The goal is a density of states near the Fermi level of 0.626 states/eV per atom for CrTe (NiAs type), with a tolerance of 0.010 states/eV per atom. We vary the thickness of a film with (10-10) faces and calculate each case with PBEsol in Quantum ESPRESSO 7.5. The available settings are limited to 3.5, 7, 10.5 and 14 Å. Other settings cannot be computed.

At 7 Å, the starting point, the value comes out as 0.470 states/eV per atom. This falls short of the target. A single run cannot tell us which way to move, so we add a run at 10.5 Å. It gives 0.589 states/eV per atom. The direction was right and the step too short. A run further on, at 14 Å, gives 0.620 states/eV per atom. This meets the target of 0.626 states/eV per atom within the tolerance. The search took three runs.